This section determines, by PBEsol calculations in CP2K 2026.2, the share of Cs replaced by Rb that brings the lattice parameter a of Cs2AgBiF6 (Fm-3m) to 9.38 Å with a tolerance of 0.01 Å. The available runs are restricted to 0, 25, 50, 75 and 100 %.

The first run, at 25 %, gives 9.35 Å.

Too low so far. A second run, needed to establish the direction, is made at 75 % and returns 9.31 Å.

The step took the value away from the target, and so 0 %, on the other side, is tried next. It gives 9.38 Å.

This is within tolerance of the target, so the search ends here.